The question is which of 12 crystals that contain zirconium has a minimum direct gap of 3.55 eV, to within 0.10 eV. Candidates are calculated one after the other with r2SCAN+D3(BJ) in GPAW 26.7.0.

The formation energy of every candidate is known from earlier calculations. The following table collects these values.

| candidate | structure | formation energy (eV/atom) |
|---|---|---|
| ZrSn2Se3S3 | Cm | -0.8822 |
| ZrI4 | P2/c | -1.3830 |
| ZrSn3Se8 | P-3m1 | -0.6803 |
| ZrSnSe4 | P-3m1 | -1.0161 |
| ZrSe2 | P4_2/nmc | -1.3121 |
| Zr3Se2S4 | P-1 | -1.7912 |
| ZrHf2TiBr4N4 | Fmm2 | -1.9249 |
| ZrPtSe4 | P2/m | -0.9134 |
| ZrMo2O8 | P-3m1 | -2.5560 |
| ZrBr4 | P2/c | -1.8360 |
| ZrHf3S8 | P-3m1 | -1.9006 |
| ZrHfSnSe6 | P3m1 | -1.1954 |

Among crystals that contain zirconium, a higher formation energy mostly goes with a smaller value of the minimum direct gap, according to earlier results. The search uses this relation.

The calculation begins with ZrHf2TiBr4N4 and yields 1.76 eV.

Too low a value calls for a lower formation energy. The candidate ZrMo2O8, with -2.5560 eV/atom, is calculated next and gives 3.62 eV.

With this result the sought crystal is found. The search is complete.